At which pressure does the density of Mg (hcp) reach 1.851 g/cm³, within 0.010 g/cm³? Calculations with MACE-MPA-0 in MACE 0.3.16 are used to answer this question. Calculations are available only at the following settings: 0, 2, 4 and 8 GPa.

The search begins at 0 GPa, where the result is 1.774 g/cm³.
It is well established that pressure raises the density. As the current result was too low, the setting 4 GPa was the sensible next choice, and it returned 1.929 g/cm³.
A straight line through the last two runs reaches the target at about 2.0 GPa. The nearest available setting is 2 GPa, which gives 1.858 g/cm³.
This meets the target within the tolerance, and three runs were needed in all.